## Locating a prescribed elastic constant C13 within crystals of three elements

The task is to find a crystal with an elastic constant C13 of 24 GPa, within 1 GPa, among 8 crystals of three elements. Each candidate is calculated separately with revPBE in GPAW.

The following table gives the volume per atom of the candidates. The values come from earlier calculations.

```
candidate         volume per atom (Å³)
Mg4GeSn (P4/mmm)                24.660
LiInTe2 (P-4m2)                 34.987
GaBP2 (P3m1)                    16.559
Al2SbAs (P-4m2)                 27.168
GaAlAs2 (P3m1)                  24.220
GaAlP2 (P3m1)                   21.456
Al2SbAs (P3m1)                  27.217
InAlSb2 (P-4m2)                 33.576
```

Among crystals of three elements, a larger volume per atom has in earlier results mostly gone together with a lower elastic constant C13. The search draws on this tendency.

For GaAlP2, the first candidate, the calculation yields 35 GPa. This is too high, so a crystal with a larger volume per atom comes next. It is Al2SbAs (P3m1), with a volume per atom of 27.217 Å³, and it gives 25 GPa. With this result the target is met within the tolerance. This crystal is the answer, and the search took two runs.